**Search over biaxial strain in the (0001) plane for a chosen density of CrMoN2 (P6_3/mmc)**

The aim was to find the biaxial strain in the (0001) plane at which the density of CrMoN2 (P6_3/mmc) reached 7.70 g/cm³, within 0.02 g/cm³. Calculations with r2SCAN in VASP were used. Runs were possible only at 0, +1.2, +2.4 and +3.6 %.

At 0 %, the first run gave 8.11 g/cm³. The value so far was too high. Since stretching a crystal usually lowers its density, the next run used +2.4 %, which gave 7.84 g/cm³. A linear estimate from the last two runs put the target near +3.6 %. The run at +3.6 %, the closest setting available, gave 7.71 g/cm³. This was close enough to 7.70 g/cm³ to end the search. In total it took three runs.